We sought to identify which of 13 films with (110) faces has an ionisation energy of 4.402 eV, to within 0.100 eV, by calculating the ionisation energy of one candidate at a time with r2SCAN in GPAW. Values of band gap for each candidate, taken from earlier calculations, are listed below.

| candidate | crystal structure | film | band gap (eV) |
|---|---|---|---|
| SrS(110) | rock salt | 8.5 Å | 2.74 |
| Al2SbAs(110) | – | 9 Å, As at the surface | 1.18 |
| CaBrCl(110) | P2/m | 7.1 Å | 5.23 |
| BAs(110) | zinc blende | 22.0 Å | 0.53 |
| Cs2Te3(110) | Cmc2_1 | 6.9 Å | 1.38 |
| TlBi(110) | zinc blende | 4.8 Å | 0.50 |
| AlSb(110) | zinc blende | 13.1 Å | 0.97 |
| LiI(110) | rock salt | 6.4 Å | 3.84 |
| Rb2SiF6(110) | Fm-3m | 8.9 Å | 7.61 |
| SiO2(110) | rutile | 8.9 Å | 4.51 |
| AgGaS2(110) | I-42d | 6.0 Å | 2.36 |
| ZnSe(110) | zinc blende | 12.0 Å | 2.26 |
| ZnSiP2(110) | I-42d | 7.6 Å | 1.16 |

In previous work on films with (110) faces, crystals with a larger band gap were found for the most part to have a higher ionisation energy. This observation informed the order in which candidates were examined.

1. The initial candidate was CaBrCl(110), whose ionisation energy came out at 7.325 eV.
2. The result lies above the target. The next candidate, BAs(110), has a smaller band gap (0.53 eV) and gave 5.261 eV.
3. Since the value was too high, TlBi(110) was calculated next, its band gap of 0.50 eV being smaller. The result was 4.402 eV.

As the value lies within the tolerance, this is the crystal sought, found after three runs.